For LaB6 (Pm-3m), which biaxial strain in the (001) plane brings the mean nearest-neighbour distance to 1.82 Å, within 0.01 Å? Each trial is a PBEsol calculation in VASP. The available settings are -1.5, 0, +1.5 and +3 %. There are no runs at any other setting.

Starting point: 0 %, which gives 1.85 Å. Current value: too high. The physics says that stretching a crystal usually moves its atoms apart, so the next setting is −1.5 %, and it yields 1.82 Å. That is within the tolerance, so the search stops here.